This search looks for the biaxial strain in the (0001) plane at which the band gap of Zn3TeO6 (R3) equals 1.251 eV within 0.002 eV. Each run is a PBEsol calculation in GPAW. The workflow only runs at a fixed set of settings, so I can choose among -3.6, -2.4, -1.2 and 0 % and no other values.

I start at 0 %, which gives 1.170 eV. Run one was made at the extreme setting and fell short of the target. With the remaining settings all on one side, -1.2 % came next. Its result was 1.218 eV. Drawing a straight line through the last two points, I expect the target at about -2.0 %. The run at -2.4 %, the nearest setting, gives 1.251 eV. The value is within the tolerance, which completes the search in three runs.